The task is to find which of 11 crystals that contain chlorine has a maximum zone-centre phonon frequency without LO shift of 291 cm⁻¹, within 40 cm⁻¹. Single-candidate runs with PBE in VASP 6.6.1 are used. Values of the volume per atom from earlier calculations are given for each candidate in the table below.

```
candidate,structure,volume per atom (Å³)
SrHCl,P4/nmm,20.0
CsClO4,F-43m,22.0
CeClO,P4/nmm,19.1
LiAg3Cl4,P-43m,25.9
Sr2P2CCl2,C2/m,27.6
Rb2PdCl4,P4/mmm,34.4
Ag4Br3Cl,Pm-3m,24.2
TlClO4,F-43m,19.7
NaTlCl2,R-3m,28.5
Sr2NCl,R-3m,23.6
CsKICl,R3m,45.1
```

Earlier results for crystals that contain chlorine show that those with a larger volume per atom mostly have a lower maximum zone-centre phonon frequency without LO shift. This guides the choice of candidates.

First, Sr2P2CCl2 is calculated, giving 1278 cm⁻¹. This is too high, so a crystal with a larger volume per atom is next: Rb2PdCl4, with a volume per atom of 34.4 Å³. It gives 309 cm⁻¹. This meets the target within the tolerance, and the search among the crystals ends here.